Which of the films with (110) faces has the wanted ionisation energy

Goal: an ionisation energy of 6.3 eV, to within 0.2 eV. The candidates are 13 films with (110) faces. LDA calculations in VASP are run for one at a time. Structure relaxation was done separately, with PBE.

The band gap of every candidate is known from earlier calculations. Here they are.

```
candidate    crystal structure    film  band gap (eV)
GaP(110)           zinc blende   5.8 Å          0.411
InP(110)           zinc blende   4.2 Å          1.721
MgTe(110)          zinc blende  11.5 Å          2.322
CdS(110)           zinc blende  14.6 Å          1.233
InHO2(110)              Pmn2_1  13.6 Å          1.281
SiO2(110)               C222_1   4.4 Å          5.269
GaSb(110)          zinc blende   8.8 Å          0.436
Pb2SeS(110)             P4/mmm  12.2 Å          1.040
AlCuS2(110)              I-42d   9.4 Å          1.501
SnS(110)                  Pnma   5.7 Å          0.951
CdPdO2(110)               Pmna   3.5 Å          0.565
Ca3BN3(110)             P4/mmm  12.6 Å          0.661
SiGeO4(110)             C222_1  15.2 Å          3.795
```

For films with (110) faces, earlier results help. When the band gap is larger, the ionisation energy is mostly higher as well. The choice follows this trend.

The first candidate is InHO2(110). Its ionisation energy comes out at 6.9 eV. Above target, so the search turns to a smaller band gap. Ca3BN3(110) has 0.661 eV and gives 3.1 eV. Draw a straight line through the last two results. It reaches the target near a band gap of 1.183 eV. The closest remaining candidate is CdS(110) (1.233 eV), which gives 6.2 eV. It meets the tolerance. This crystal is the answer, found after three runs.